KNbO3 (R3m): setting the in-plane stress by changing the biaxial strain in the (11-20) plane

The target is an in-plane stress of −4.399 GPa for KNbO3 (R3m), with a tolerance of 0.400 GPa. The biaxial strain in the (11-20) plane is varied, and each setting is calculated with PET-OMat-S in UPET 0.3.1. Only the values -2, -1, +1 and +2 % can be sampled in the calculations.

A first run at +2 % yields 3.449 GPa. The value is too high at this point. We moved to −1 %, since more stretching needs more tensile stress. The new value is −2.042 GPa. From a straight line through the last two points, the target lies at about −2.3 %. The run at −2 % gives −4.123 GPa. The result is within the tolerance, so the search stops. In total we made three runs.